**Finding the biaxial strain in the (100) plane that gives AlWO4 (C2/m) its wanted band gap**

We ask at which biaxial strain in the (100) plane the band gap of AlWO4 (C2/m) reaches 0.983 eV, within 0.004 eV, and answer this with calculations using PBEsol in VASP. Runs are available at 0, +1, +2 and +3 % and at no other settings.

Starting at 0 %, we find 1.068 eV. With the first run at the edge of the range and its value too high, every remaining candidate lies on one side. The search turns to +2 % and obtains 1.034 eV. A further step in the same direction, to +3 %, follows and gives 0.985 eV. This is within the tolerance of the target value, so the search ends.